The search covers 10 crystals that contain hydrogen for a bulk modulus of 81 GPa ± 2 GPa. Each candidate is calculated separately with rev-vdW-DF2 in VASP 6.6.1.

For each candidate, the mean nearest-neighbour distance is available from earlier calculations. The values are as follows.

| candidate | structure | mean nearest-neighbour distance (Å) |
|---|---|---|
| Sn2H2Se | C2/m | 2.135 |
| Zn3H4O5 | P-3m1 | 1.361 |
| HC | P-3m1 | 1.115 |
| Mg3H4O5 | P-3m1 | 1.347 |
| FeH2O2 | P-3m1 | 1.209 |
| HS | P4_12_12 | 1.369 |
| CdH2O2 | P-3m1 | 1.249 |
| GeH | P-3m1 | 1.551 |
| SiH | P-3m1 | 1.502 |
| NiH2O2 | P-3m1 | 1.198 |

Earlier results for crystals that contain hydrogen mostly pair a larger mean nearest-neighbour distance with a lower bulk modulus. The next candidate is chosen on that basis.

The first candidate is Sn2H2Se, with a bulk modulus of 16 GPa. The value is too low. HS, whose mean nearest-neighbour distance is smaller at 1.369 Å, gives 11 GPa. HS does not follow the rule of thumb. Its result moved away from the target, so mean nearest-neighbour distance alone does not decide. HC follows, chosen for its smaller mean nearest-neighbour distance of 1.115 Å. Result: 81 GPa. With this result inside the tolerance, this crystal is the answer. The search ends.